# Picking one of the crystals of space group P6_3/mmc by its minimum direct gap

Here we search 8 crystals of space group P6_3/mmc for a minimum direct gap of 3.971 eV. The tolerance is 0.100 eV. We calculate one candidate after the other with TPSS in VASP.

First, the mean nearest-neighbour distance of every candidate. Earlier calculations give these values:

```
candidate  mean nearest-neighbour distance (Å)
SrO                                      2.477
C                                        1.543
BaO                                      2.624
MgO                                      2.024
YAlO3                                    1.938
Si                                       2.357
ScN                                      2.154
ScTlS2                                   2.750
```

To choose, we use what earlier results show for crystals of space group P6_3/mmc. Those with a larger mean nearest-neighbour distance mostly have a smaller minimum direct gap.

First candidate: ScN. Its minimum direct gap is 1.226 eV. Too low. The next candidate should have a smaller mean nearest-neighbour distance. We choose C, whose mean nearest-neighbour distance is 1.543 Å, and get 5.513 eV. The result is too high. We move to a larger mean nearest-neighbour distance and take YAlO3 (1.938 Å). It gives 4.030 eV. That is close enough to 3.971 eV. This crystal is the one we wanted.